**Target elastic constant C33 among crystals that contain carbon**

The aim is to find a crystal among 9 crystals that contain carbon whose elastic constant C33 is 275 GPa, accurate to 10 GPa. Candidates are run one at a time with PET-OMat-S in UPET.

The table below lists the formation energy for each candidate, taken from earlier calculations.

| candidate | structure | formation energy (eV/atom) |
|---|---|---|
| HfCr4C5 | R-3m | −0.03 |
| Ti7CN6 | R-3m | −1.66 |
| Ta2Nb2C3 | I4/mmm | −0.61 |
| NbMnC | I-4m2 | −0.08 |
| TiNbSiC | R3m | −0.59 |
| Zr2VCN2 | P-3m1 | −1.20 |
| TaCr2CN2 | P3m1 | −0.50 |
| ThIn4C4 | I4/m | 0.73 |
| CaTiB4C4 | P4/m | −0.24 |

Previous results for crystals that contain carbon point to a trend: a higher formation energy mostly comes with a lower elastic constant C33. The search follows this trend.

A first calculation, for HfCr4C5, yields an elastic constant C33 of 357 GPa.

The result is too high. Choosing a higher formation energy, we take ThIn4C4, whose formation energy is 0.73 eV/atom, and get 267 GPa.

That matches the target of 275 GPa, and the search stops after two runs.